Calculations with PET-OMat-S in UPET were performed for one candidate at a time, in order to identify among 9 crystals that contain lanthanum one whose mean nearest-neighbour distance is 2.27 Å, within 0.04 Å. Known values of mean atomic mass for the candidates are given in the table.

```
candidate,structure,mean atomic mass (u)
NaLaZr2O6,Fm-3m,44.0
La2ScTiO6,Pm,46.7
LaSb,rock salt,130.3
La2Ag3Pt3,Amm2,148.3
LaPt,Cmcm,167.0
La2CdP2Te,P-6m2,96.6
CaLa3In4,I4mm,114.5
La4BiSb3,Pm-3m,141.2
LaCeCu2Sn2,P-6m2,107.3
```

In the search, use was made of the tendency, seen in earlier results for crystals that contain lanthanum, of a higher mean atomic mass to go mostly with a larger mean nearest-neighbour distance.

A value of 3.26 Å was obtained for the first candidate, CaLa3In4.

A crystal with a lower mean atomic mass was needed after this high value, and NaLaZr2O6, at 44.0 u, was calculated, giving 2.24 Å.

The search was accordingly concluded, this crystal being the one that was looked for.